The question here is which of 13 crystals of space group Fm-3m has a mean nearest-neighbour distance of 2.50 Å, within 0.02 Å. We calculate the mean nearest-neighbour distance for one candidate at a time with WC in SIESTA. Known mean atomic mass of the candidates:

| candidate | mean atomic mass (u) |
|---|---|
| Cs3GaCl6 | 68.12 |
| HgGeH6 | 34.91 |
| BaCaSn2O6 | 51.08 |
| Sr2ZrSnO6 | 48.12 |
| Ag2PtCl6 | 69.28 |
| Rb2KFeF6 | 37.99 |
| SbF3 | 44.69 |
| NiCu7 | 62.94 |
| Cs2PdI6 | 125.96 |
| Sr2ZrHfO6 | 54.09 |
| Cs2PtCl6 | 74.84 |
| BaCaHf2O6 | 63.04 |
| Fe3Sn | 71.56 |

Earlier results for crystals of space group Fm-3m show that those with a higher mean atomic mass mostly have a larger mean nearest-neighbour distance. We use that to pick the next candidate. Starting with SbF3, we get 2.44 Å. Too low, so the next candidate should have a higher mean atomic mass. We take Sr2ZrSnO6 (48.12 u) and get 2.22 Å. For Sr2ZrSnO6, the value went the wrong way despite the rule of thumb. Clearly the mean atomic mass does not tell the whole story, but we keep going. To bring the value up, we choose a crystal with a higher mean atomic mass, namely Ag2PtCl6 (69.28 u). The result is 2.52 Å. So this crystal matches within the tolerance, and the search stops here.